## Adjusting the biaxial strain in the (111) plane to obtain a target static permittivity for SiGe3C4 (P-43m)

Calculations with PBEsol in Quantum ESPRESSO were used to establish the biaxial strain in the (111) plane at which SiGe3C4 (P-43m) attained a static permittivity of 10.58, with a tolerance of 0.04. The grid of settings comprised -3, -1.5, 0, +1.5 and +3 % only.

The first run, at 0 %, gave 10.92.
As the first result lay above the target and its dependence on the setting was not yet known, the next run was made at -1.5 %. This gave 10.73.
A straight line through the last two runs reached the target at about -2.7 %. The nearest available setting was -3 %, which gave 10.60.
With this result inside the tolerance, the search ended.